At which share of Se replaced by S does the maximum zone-centre vibration frequency of Cd4TeSe3 (Pmm2) attain 218.0 cm⁻¹, within a tolerance of 20.0 cm⁻¹? This question is addressed by PBEsol calculations in GPAW. Calculations could be carried out only at 0, 33.3, 66.7 and 100 %.

The first run, at 33.3 %, gives 262.3 cm⁻¹. This value is too high, and since a single run does not indicate the direction of change, a second run is made at 0 %. It gives 186.9 cm⁻¹. Results for the neighbouring settings 0 % and 33.3 % lie on either side of the target of 218.0 cm⁻¹, and neither is within the tolerance. The best available setting is thus 0 %, which gives 186.9 cm⁻¹. Interpolating linearly between the two results yields an estimate of about 14 %.